## Tuning the volume per atom of KF (rock salt) by varying the strain along [111] under uniaxial stress

At what strain along [111] under uniaxial stress does the volume per atom of KF (rock salt) reach 18.74 Å³, to within 0.01 Å³? We answer this with calculations using PBEsol in VASP. Calculations can only be run at the following settings: 0, +0.5, +1 and +1.5 %.

A first run at 0 % yields 18.71 Å³.

The current value is too low, and stretching a crystal usually gives it more volume. This points towards +1 %, where the result is 18.78 Å³.

A straight line through the last two runs reaches the target at about +0.43 %. The nearest available setting is +0.5 %, which gives 18.74 Å³.

This is within the tolerance, so the search stops here.